Problem: determine the pressure that gives Tl3AsSe3 (R3m) a minimum direct gap of 0.58 eV ± 0.03 eV. Method: PBE, as run in CP2K. The admissible settings are 0, 1, 2 and 3 GPa, and no values between them are computed.

The search starts at 0 GPa. The result there is 0.92 eV. An extreme setting was used first, and the value it produced is above the target. Because no setting lies further out, the search proceeds inward to 1 GPa, which gives 0.60 eV. The result lies within the tolerance of the target value, and the search stops after two runs.